Which of 8 crystals of space group Pmn2_1 has an estimated Vickers hardness of 7.31 GPa, to within 0.20 GPa? I answer it with r2SCAN in VASP 6.6.1, one candidate after another. From earlier calculations, the candidates have the following values of bulk modulus.

| candidate | bulk modulus (GPa) |
|---|---|
| AlGaPN | 120.25 |
| GaAlAs2 | 74.70 |
| Al2AsP | 83.61 |
| In2AsP | 62.93 |
| Ga2AsP | 81.04 |
| In2SbAs | 49.42 |
| GaBPN | 174.89 |
| AlInAs2 | 66.48 |

I let earlier results for crystals of space group Pmn2_1 guide the choice. In those, the estimated Vickers hardness is mostly higher where the bulk modulus is higher. I start with AlGaPN, which gives 10.04 GPa. The value is too high. Next is Al2AsP, with a lower bulk modulus of 83.61 GPa, and it gives 7.35 GPa. It falls within the tolerance, so this crystal is the one, found after two runs.